The mean nearest-neighbour distance of crystals of three elements: a search for a wanted value

Here we search 8 crystals of three elements for a mean nearest-neighbour distance of 2.524 Å, allowing 0.050 Å. The calculations use MACE-MPA-0 in MACE and treat one candidate at a time. Below, the candidates are listed with their mean atomic mass, which we know beforehand.

```
candidate  structure  mean atomic mass (u)
Sr2NdIn      Heusler                   109
Pb2TeSe         R-3m                   155
Hf2CN           R-3m                    96
SiPbC2         P-4m2                    65
CaTa2O6     P4_2/mnm                    55
Ca2Bi2O5      P2_1/c                    64
CuSnO2        P4/nmm                    54
ZrHfSe4         R-3m                    98
```

To choose among the candidates, we use a trend seen in earlier results for crystals of three elements: those with a higher mean atomic mass mostly show a larger mean nearest-neighbour distance.

1. The calculation for Hf2CN comes first and gives 2.264 Å.
2. This is too low, so we turn to a crystal with a higher mean atomic mass: Sr2NdIn, whose mean atomic mass is 109 u. It gives 3.622 Å.
3. From a linear estimate based on the last two runs, the target should lie at a mean atomic mass near 98 u. The closest candidate left is ZrHfSe4, with 98 u. Its result is 2.710 Å.

At this point the search has found no crystal that fits. The wanted mean atomic mass should lie between 96 u and 98 u, as the results and the guiding rule indicate, and no candidate left to try lies in that range. Across three runs, the closest value was 2.710 Å, for ZrHfSe4.